This section seeks the shear strain between [001] and [010] for which AlGa5P6 (Cm) attains a band gap of 1.503 eV, allowing a deviation of 0.006 eV. The band gap is calculated with PBE using VASP 6.6.1. Runs were possible at 0, +0.75, +1.5 and +2.25 % only, and the discussion below is confined to these settings.

At +0.75 %, the initial calculation yields a value of 1.607 eV. The result is too high. Since one run alone does not indicate the direction in which to proceed, a further calculation follows at +1.5 %, which yields 1.565 eV. Linear estimation from the two latest runs suggests a setting of about +2.61 %. The nearest available choice, +2.25 %, is calculated next and yields 1.506 eV. The deviation from the target is within the tolerance. The search is accordingly complete after three runs.